Which share of Au replaced by Sn gives In5Ag4Au3 (Cm) the wanted density

I looked for the share of Au replaced by Sn at which the density of In5Ag4Au3 (Cm) comes to 9.006 g/cm³, within 0.200 g/cm³, using PBEsol in VASP. Settings other than 0, 33.3, 66.7 and 100 % cannot be run.

Run one, at 66.7 %: 9.281 g/cm³. Too high. One point does not tell which way to move, so the next run is at 0 % and gives 11.241 g/cm³. The last step increased the distance to the target. At 100 %, on the other side, the result is 8.521 g/cm³. No setting reaches the target of 9.006 g/cm³ within the tolerance. The target lies between the results for 66.7 % and 100 %, which are neighbouring settings, but neither result is close enough. The closest is 66.7 %, at 9.281 g/cm³. A straight line between the two results reaches 9.006 g/cm³ at about 79 %.